### Finding the biaxial strain in the (001) plane that gives MnSbS2Br (C2/m) a wanted mean nearest-neighbour distance

For MnSbS2Br (C2/m), we look for the biaxial strain in the (001) plane that brings the mean nearest-neighbour distance to 2.556 Å, within 0.001 Å. Each setting is calculated with MACE-MPA-0, using MACE. The available settings are -3, -2, -1 and 0 %. Runs at other values are not possible.

Run 1 is at 0 %. It gives 2.549 Å. Next run: -1 %, which gives 2.553 Å. It was chosen because the first run used a setting at one end of the range and gave too low a value, so all remaining candidates lie on one side. A straight line through the last two runs reaches the target at about -1.8 %. The nearest available setting is -2 %, which gives 2.556 Å. With this, the target 2.556 Å is met within the tolerance. The search is complete.